Which of the films with (010) faces has the ionisation energy we need

To find a crystal with an ionisation energy of 7.016 eV (within 0.100 eV) among 9 films with (010) faces, I ran r2SCAN calculations in VASP, one candidate after another.

From earlier calculations, the mean nearest-neighbour distance of each candidate is as follows:

```
candidate	crystal structure	film	mean nearest-neighbour distance (Å)
AlInBSb3(010)	Cm	8.3 Å	2.4343
HfMoO5(010)	Cm	3.8 Å	1.8515
Ga2InAsP2(010)	Cm	8.0 Å	2.3861
V2CdO6(010)	C2/m	7.2 Å	1.7445
GaIn2AsP2(010)	Imm2	6.1 Å	2.4554
MgZnO2(010)	Pmc2_1	16.8 Å	1.9415
PbSnS2(010)	Amm2	4.1 Å	2.6179
SiGeO4(010)	Pc	21.2 Å	1.6458
Cu2GeS3(010)	Cc	11.2 Å	2.2283
```

Earlier results for films with (010) faces show that those with a larger mean nearest-neighbour distance mostly have a lower ionisation energy, and I used that to guide the choice.

I started with MgZnO2(010), which came out at 5.163 eV.

Too low, so I moved to a crystal with a smaller mean nearest-neighbour distance, namely SiGeO4(010) (1.6458 Å), which gave 8.330 eV.

A straight line through the last two results puts the target at a mean nearest-neighbour distance of about 1.7685 Å. Of those left, V2CdO6(010) comes nearest with 1.7445 Å, and it gave 7.768 eV.

Fitting a straight line to the last two results gives a mean nearest-neighbour distance of 1.8766 Å or so for the target. Among the rest, HfMoO5(010) is closest at 1.8515 Å, and its value came to 7.059 eV.

So this is the crystal in question, and the search ended after four runs.